### Finding the pressure that gives BaO (rock salt) a desired lattice parameter a

This section seeks the pressure at which BaO (rock salt) attains a lattice parameter a of 5.4531 Å, to within 0.0060 Å, using PBEsol as implemented in VASP 6.6.1. Calculations are available only at 0, 1.5, 3 and 6 GPa, so the answer can be given only in terms of these settings.

Starting at 0 GPa, the first run returns 5.4891 Å. It is established that pressure usually shortens the lattice parameters. As the value found up to this point is too high, the search continued at 3 GPa, where the calculation gave 5.4244 Å. A linear estimate based on the last two runs puts the target near 1.7 GPa. Since the closest setting available is 1.5 GPa, the run is made there, with a result of 5.4555 Å. No further calculation is required, as this result already lies within the tolerance.

Taken together, the runs of this section appear in the following table in chronological order.

| pressure (GPa) | a (Å) |
|---|---|
| 0 | 5.4891 |
| 3 | 5.4244 |
| 1.5 | 5.4555 |